# Finding the biaxial strain in the (100) plane at which Cu5AgSn2 (Pm) reaches a given volume per atom

The question is at which biaxial strain in the (100) plane the volume per atom of Cu5AgSn2 (Pm) reaches 14.73 Å³, within 0.02 Å³. I answered it with PBEsol calculations in VASP. Settings other than 0, +1, +2 and +3 % cannot be run.

At 0 %, the first run gives 14.65 Å³. The value so far is too low. Since stretching a crystal usually gives it more volume, the next run was +2 %, which gave 14.86 Å³.

From a straight line through the last two points, the target falls at about +0.8 %. At +1 %, the nearest setting, the result is 14.74 Å³. The result is within the tolerance. The search is finished after three runs.